### Screening films with (010) faces that contain sulfur for a target electron affinity

Target: an electron affinity of 3.736 eV, within 0.080 eV, among 9 films with (010) faces that contain sulfur. Each candidate is calculated in turn with SCAN in VASP 6.6.1. Structural relaxation preceded these calculations and was done with PBEsol.

From earlier calculations, the candidates have the following band gaps.

```
candidate        crystal structure    film  band gap (eV)
Mg2SeS(010)                   Pmmn   5.3 Å          3.027
Rb2S(010)                     Pnma   7.6 Å          1.784
Ge3TeSeS(010)                   Cm   7.9 Å          0.869
PbSO3(010)                  P2_1/m  10.6 Å          3.402
Zn3Hg2SeS4(010)               Imm2   4.0 Å          1.806
SnS(010)                      Pnma   8.1 Å          1.307
ZnCd2SeS2(010)                Imm2   6.1 Å          2.017
BaS2(010)                     C2/c   9.4 Å          2.188
Na2Zn2S3(010)               P2_1/c   7.1 Å          2.936
```

In films with (010) faces that contain sulfur, earlier results link a larger band gap mostly to a smaller electron affinity. This trend guides which candidate comes next.

The search begins with Ge3TeSeS(010), at 4.119 eV. Since the value exceeds the target, SnS(010) follows, with a larger band gap (1.307 eV) and a result of 3.999 eV. By a straight line through the two latest results, the target lies near a band gap of 2.267 eV. BaS2(010), at 2.188 eV, is nearest and gives 2.414 eV. This is too low, so a crystal with a smaller band gap is next: Zn3Hg2SeS4(010), at 1.806 eV. It gives 3.741 eV. The result meets the target of 3.736 eV within tolerance, and the search ends with this crystal after four runs.